### Crystals that contain lead: selection by Young's modulus

The aim is to find, among 12 crystals that contain lead, one with a Young's modulus of 56 GPa to within 8 GPa. Candidates are calculated one after another using r2SCAN in the unnamed plane-wave code. Known from earlier calculations, the formation energy of the candidates is as follows.

| candidate | formation energy (eV/atom) |
|---|---|
| HfTiPb2O6 (P4mm) | -2.65 |
| CsRbPb2Cl6 (Pmn2_1) | -1.77 |
| Cd5PbS6 (C2/m) | -0.73 |
| TaAlPb2O6 (Fm-3m) | -2.43 |
| SrSn2PbO6 (Fm-3m) | -2.00 |
| SrSn2PbO6 (P4/mmm) | -2.00 |
| ZrTiPb2O6 (P4/mmm) | -2.58 |
| Sn3PbSe4 (Pm-3m) | -0.47 |
| ThPb3 (Cu3Au type) | -0.33 |
| Sr3Cu2PbO6 (P-1) | -1.97 |
| GePb4Te5 (R-3m) | -0.39 |
| BaTaAlPbO6 (F-43m) | -2.86 |

Guided by earlier results for crystals that contain lead, in which a higher formation energy mostly came with a lower Young's modulus, the search picks its candidates accordingly.

The first candidate is GePb4Te5, with a calculated Young's modulus of 71 GPa. A higher formation energy is needed after this high result, and ThPb3, at -0.33 eV/atom, is calculated next, giving 52 GPa. With this value inside the tolerance, the search is complete after two runs.